**Strain along the line at right angles to a shortest lattice vector under uniaxial stress as a means of adjusting the film height of CaCl2 (single layer)**

We searched for the strain along the line at right angles to a shortest lattice vector under uniaxial stress at which the film height of CaCl2 (single layer) equals 2.797 Å to within 0.005 Å. All runs used LDA as implemented in SIESTA 5.4.2. The calculations are limited to -3, -1.5, 0, +1.5 and +3 %.

A first calculation at 0 % yielded 2.821 Å. The value was too high, but one run cannot show the direction. We therefore ran a second calculation at +3 % and obtained 2.771 Å. A straight line through the last two runs reaches the target at about +1.4 %. The nearest available setting is +1.5 %, which gave 2.796 Å. This lies within the tolerance of the target value. No further runs are needed.